Question: which of 12 crystals that contain nitrogen has a formation energy of -0.419 eV/atom, within 0.060 eV/atom? The formation energy is calculated with LDA in VASP, one candidate at a time.

The table lists the volume per atom of each candidate, as known from earlier calculations.

```
candidate         structure  volume per atom (Å³)
SnH5CI3N2              Amm2                19.461
Al3Ga5Sb3As2N3         P3m1                19.424
Cs2Mg3SN2            P6/mmm                30.225
Al5GaN6                P31m                10.410
V6SbN2                 P312                12.753
Al2Ga2PN3             I-42m                12.625
Y3ZnN                 Pm-3m                20.342
ZrVN2                  R-3m                 9.923
Ti2Nb3N5              P-6m2                10.044
Zn2SiGeN4              P2_1                10.536
Rb2Zn3TeN2           P6/mmm                25.665
InN             zinc blende                15.130
```

Since a larger volume per atom has mostly meant a higher formation energy for crystals that contain nitrogen in earlier results, the next candidate is picked by its volume per atom. Starting with ZrVN2, the calculated formation energy is -1.726 eV/atom. Since the result falls short of the target, the next candidate is chosen with a larger volume per atom. This is Y3ZnN, with a volume per atom of 20.342 Å³, and its calculation yields -0.971 eV/atom. A straight line through the two latest results reaches the target at a volume per atom of about 27.960 Å³. Next is Cs2Mg3SN2, the closest left at 30.225 Å³, giving -0.417 eV/atom. This crystal fits the target, so the search stops here.